**Determination of the biaxial strain in the (001) plane at which SrCl2 (fluorite) reaches a specified volume per atom**

The following runs, performed with PBEsol in the unnamed plane-wave code, seek the biaxial strain in the (001) plane that brings the volume per atom of SrCl2 (fluorite) to 27.11 Å³, with a tolerance of 0.08 Å³. Calculations are available only at the following settings: -2, -1, 0, +1 and +2 %.

The initial setting is 0 %, and the corresponding result is 27.47 Å³. So far the result is too high. It is known that stretching a crystal usually gives it more volume. The search therefore moves to -2 %, which yields 26.70 Å³. Linear estimation from the two latest results suggests a setting of about -0.9 %. The nearest one available, -1 %, returns 27.08 Å³. With this result inside the tolerance, the search is complete after three runs.